### A volume per atom to order: choosing from crystals of space group I4/mmm

I had 10 crystals of space group I4/mmm and wanted one with a volume per atom of 33.11 Å³, give or take 0.70 Å³. Using PET-OMat-S+D3(BJ) in UPET 0.3.1, I calculated the volume per atom for one candidate after another.

Here is the mean atomic mass of each candidate, known in advance:

| candidate | mean atomic mass (u) |
|---|---|
| Cs4NaLiSb2Cl12 | 61.5 |
| Hf4P4C | 94.4 |
| Cs2Ca2BrCl5 | 60.3 |
| Sc2AlN3 | 26.5 |
| BaCu2S2 | 65.7 |
| PbF4 | 56.6 |
| BaO2 | 56.4 |
| Ba4As2O | 102.2 |
| Na2La2AsCl5 | 57.6 |
| Rb2HgO2 | 80.7 |

To pick the next candidate, I leaned on a pattern seen in earlier results for crystals of space group I4/mmm: where the mean atomic mass is higher, the volume per atom is mostly larger as well.

First up is Hf4P4C, with a volume per atom of 23.10 Å³. That is too low, so next comes a crystal with a higher mean atomic mass: Ba4As2O, with 102.2 u. It gives 32.95 Å³. So this is the crystal the search was meant to find.